Which pressure gives NiRuSi4 (R-3m) a lattice parameter c of 19.15 Å, within 0.01 Å? Runs with PBEsol in VASP settle it. The search is limited to 0, 3, 6 and 9 GPa, as runs at other settings are not possible.

The first run, at 0 GPa, gives 19.38 Å. So far the result is too high. Because pressure usually shortens the lattice parameters, the search moves to 3 GPa, which gives 19.30 Å. A linear estimate from the last two runs puts the target near 8.6 GPa. The closest setting, 9 GPa, gives 19.14 Å. That result is close enough to 19.15 Å. The search stops after three runs.

The table below lists all runs in the order they were made.

| pressure (GPa) | c (Å) |
|---|---|
| 0 | 19.38 |
| 3 | 19.30 |
| 9 | 19.14 |